**Finding the biaxial strain in the (001) plane at which LaNiCu4 (Cmmm) reaches a target density**

At which biaxial strain in the (001) plane does the density of LaNiCu4 (Cmmm) reach 8.39 g/cm³, within 0.01 g/cm³? We answer this with CHGNet 0.3.0 calculations in the chgnet package. Only a fixed set of settings can be used. These are -3, -2, -1 and 0 %.

At −1 %, the first run gives 8.23 g/cm³.

From physics we know that stretching a crystal usually lowers its density. The current value is too low, so we move to −3 %. The result is 8.39 g/cm³. The value matches 8.39 g/cm³ within the tolerance, and no further run is needed.